Finding the biaxial strain in the (001) plane that gives PdPtTe2S2 (Pm) a set density

At which biaxial strain in the (001) plane would the density of PdPtTe2S2 (Pm) come to 8.374 g/cm³, within 0.010 g/cm³? We answered this with rev-vdW-DF2 runs in VASP 6.6.1. Only the settings -1.6, -0.8, 0, +0.8 and +1.6 % were accessible to the calculations.

At 0 %, the first result was 8.297 g/cm³. -0.8 % came next and gave 8.374 g/cm³. It was chosen because the value had been too low and stretching a crystal usually lowers its density. That result lay close enough to the target of 8.374 g/cm³, so no further runs were made.